Looking through crystals that contain arsenic for a given minimum direct gap

This entry searches 11 crystals that contain arsenic for one with a minimum direct gap of 1.34 eV, allowing 0.20 eV. I calculate candidates in turn with mBJ, using VASP 6.6.1. The crystal structures had been relaxed with PBEsol before these calculations. Each candidate's mean atomic mass is already available and appears in the table below.

```
candidate    structure  mean atomic mass (u)
K3Na3Cu6As4         Cm                 54.20
AlGaSbAs          Pmm2                 73.35
GaIn2AsP2        I-4m2                 72.71
LiAsF6             R-3                 24.48
Mg2SiSnAs4         I-4                 61.89
Ag3AsO3            R3c                 63.79
HfCdAs2O8        I-4m2                 47.39
GaIn3Sb3As          Cm                106.80
AlIn3As4            Cm                 83.89
In2SbAs          P-4m2                106.58
Al2GaAs3          Imm2                 58.08
```

Among crystals that contain arsenic, the mean atomic mass and the minimum direct gap have mostly moved in opposite directions in earlier results: where the mean atomic mass is higher, the minimum direct gap is usually smaller. The search uses this as a guide.

First candidate: AlGaSbAs, with a minimum direct gap of 1.06 eV. Since the value is too low, a lower mean atomic mass is needed. GaIn2AsP2 has 72.71 u and gives 1.42 eV. That matches the target of 1.34 eV, and the search stops after two runs.